Among 10 films with (11-20) faces, I looked for one with an ionisation energy of 4.671 eV, within 0.040 eV, calculating the ionisation energy with PBEsol+D3 in GPAW 26.7.0 for one candidate at a time. All structures had first been relaxed with PBEsol, and the calculations were made on those. For each candidate, the band gap has been calculated previously and is given in the following table.

```json
[
  {"candidate": "BeO(11-20)", "crystal structure": "wurtzite", "film": "5.4 Å", "band gap (eV)": 6.484},
  {"candidate": "AlGaAsN(11-20)", "crystal structure": "P3m1", "film": "5.3 Å", "band gap (eV)": 0.492},
  {"candidate": "AlGaPN(11-20)", "crystal structure": "P3m1", "film": "7.0 Å", "band gap (eV)": 1.088},
  {"candidate": "Zn2Cd2TeS3(11-20)", "crystal structure": "P3m1", "film": "6.1 Å", "band gap (eV)": 1.859},
  {"candidate": "SnGeSiC(11-20)", "crystal structure": "P3m1", "film": "7.4 Å", "band gap (eV)": 0.269},
  {"candidate": "Ga3SbAsP(11-20)", "crystal structure": "P3m1", "film": "8.1 Å", "band gap (eV)": 0.874},
  {"candidate": "MgZnNF(11-20)", "crystal structure": "P-6m2", "film": "5.3 Å", "band gap (eV)": 1.374},
  {"candidate": "Bi2TeSe(11-20)", "crystal structure": "R-3m", "film": "4.7 Å", "band gap (eV)": 0.194},
  {"candidate": "Ga2InP3(11-20)", "crystal structure": "P3m1", "film": "3.9 Å", "band gap (eV)": 1.802},
  {"candidate": "Cd2PI(11-20)", "crystal structure": "P3m1", "film": "4.3 Å", "band gap (eV)": 2.252}
]
```

For films with (11-20) faces, earlier results indicate that the ionisation energy is mostly higher where the band gap is larger. The choice of candidates followed this. The search began with AlGaPN(11-20), which gave 5.360 eV. This value is too high. A smaller band gap was called for, so I chose Bi2TeSe(11-20), at 0.194 eV, which gave 4.232 eV. On a straight line through the two latest results, the target corresponds to a band gap of about 0.542 eV. Among the remaining crystals, AlGaAsN(11-20) is closest at 0.492 eV. It gave 5.102 eV. To bring the value down, the next crystal needed a smaller band gap. I took SnGeSiC(11-20), with 0.269 eV, and the result was 4.607 eV. I regret that the search ended without finding a crystal that meets the requirement. By the rule that guided it and by the results obtained, the band gap of the wanted crystal should fall between 0.269 eV and 0.492 eV. No untried candidate lies in that interval. Of all the crystals computed, SnGeSiC(11-20) came closest, with 4.607 eV.